Calculations with r2SCAN in the unnamed code serve to locate the pressure at which HgSnPb2 (Cm) reaches a lattice parameter b of 3.4020 Å, within 0.0070 Å. Only the settings 0, 1.5, 3, 4.5 and 6 GPa were available for the runs.

Starting at 0 GPa, the calculation gives 3.4445 Å.
The value so far is too high. Since pressure usually shortens the lattice parameters, the next setting is 3 GPa, which gives 3.3666 Å.
A straight line through the last two runs reaches the target at about 1.6 GPa. The nearest available setting is 1.5 GPa, which gives 3.4055 Å.
With this value inside the tolerance, the search stops after three runs.